The aim was to find the thickness of a film with (10-10) faces at which the mean nearest-neighbour distance of Zr2AlC (P6_3/mmc) reached 2.3719 Å, within 0.0030 Å. This was answered with PET-OMAD-S calculations in UPET. The set of settings was fixed in advance at 5.7, 8.5, 11.4 and 14.2 Å, so runs could be made at these values only.

At 14.2 Å, the first run gave 2.4080 Å. After the first run at an extreme setting gave a value that was too high, the search was limited to settings on one side. The result for 11.4 Å was 2.3943 Å. The step had helped but fell short, and a run further on at 8.5 Å gave 2.3738 Å. This was close enough to 2.3719 Å, and the search was closed after three runs.